Our task is to find the thickness of a film with (001) faces at which GaInBi2 (P4_2/nmc) has a mean nearest-neighbour distance of 2.9799 Å, within 0.0020 Å. Calculations with SevenNet-l3i5, run in SevenNet, will answer it. The choice is restricted to 4.9, 9.9, 14.8 and 19.7 Å, since these are the only settings at which a run can be made.

At 4.9 Å, the starting point, the result is 2.9681 Å. An extreme setting was used first, and it produced a value below what we want. The search can only go one way from there. The next run, with 14.8 Å, gives 3.0010 Å.

The target lies between the results at 4.9 Å and 14.8 Å, so we try 9.9 Å, which lies between them. It gives 2.9797 Å. The run at 9.9 Å, with 2.9797 Å, meets the target, and we stop after three runs.